Tuning the band gap of BaTiO3 (Amm2) by biaxial strain in the (010) plane

The question is which biaxial strain in the (010) plane gives BaTiO3 (Amm2) a band gap of 2.749 eV, within 0.006 eV. Runs at several settings with r2SCAN in Quantum ESPRESSO 7.5 answer it. The structures used here come from an earlier relaxation with PBE. For reference, the available settings are -4.5, -3, -1.5 and 0 %, and no others.

The first run, at 0 %, gives 2.857 eV. A value above the target at the outermost setting leaves settings on one side only. The next, -1.5 %, yields 2.826 eV. The last two points define a straight line that meets the target at about -5.2 %. At -4.5 %, the closest available setting, the value is 2.746 eV. The value is now close enough to 2.749 eV, and the search ends after three runs.